One at a time, 10 crystals that contain lead are calculated with PBEsol+U in VASP until one reaches a band gap of 2.38 eV, within 0.09 eV. Structures come from a prior relaxation with PBE.

The candidates and their known mean atomic masses:

| candidate | structure | mean atomic mass (u) |
|---|---|---|
| HfTiPb2O6 | P4/mmm | 73.7 |
| TiRuPb2O6 | Pmm2 | 65.9 |
| ZrTiPb2O6 | Pmm2 | 64.9 |
| HfTiPb2O6 | Pmm2 | 73.7 |
| ZrTi2Pb3O9 | P4mm | 63.5 |
| Fe2SnPbO6 | P4/mmm | 53.4 |
| Ru2SnPbO6 | P4/mmm | 62.4 |
| TiSnPb2O6 | Pmm2 | 67.7 |
| TiSnPb2O6 | R3m | 67.7 |
| Al2SnPbO6 | P4/mmm | 47.6 |

Among crystals that contain lead, earlier results link a higher mean atomic mass to a larger band gap in most cases. The search uses this.

Candidate one is ZrTi2Pb3O9, at 2.28 eV. This is too low, so the next candidate has a higher mean atomic mass: ZrTiPb2O6, at 64.9 u. It gives 2.30 eV. The search ends here. This crystal meets the target of 2.38 eV.